Adjusting the biaxial strain in the (110) plane to reach a set mean nearest-neighbour distance in GaAlN2 (P-4m2)

The aim was to find the biaxial strain in the (110) plane for which GaAlN2 (P-4m2) has a mean nearest-neighbour distance of 1.9003 Å, to a tolerance of 0.0010 Å. Calculations were carried out with PBEsol in VASP. Runs are available at -1.5, 0, +1.5 and +3 % and at no other settings.

At +1.5 %, the initial run gave a value of 1.9169 Å.

The current result was too high, and given that stretching a crystal usually moves its atoms apart, the appropriate next setting was 0 %. This run returned 1.9083 Å.

A straight line through the last two points reaches the target at about −1.4 %. The nearest available setting is −1.5 %, which gave 1.8996 Å.

The result is within the tolerance, and no further runs were needed. In total the search took three runs.

The runs set out above are listed again below, in the order in which they were completed.

| strain (%) | mean nearest-neighbour distance (Å) |
|---|---|
| 1.5 | 1.9169 |
| 0 | 1.9083 |
| −1.5 | 1.8996 |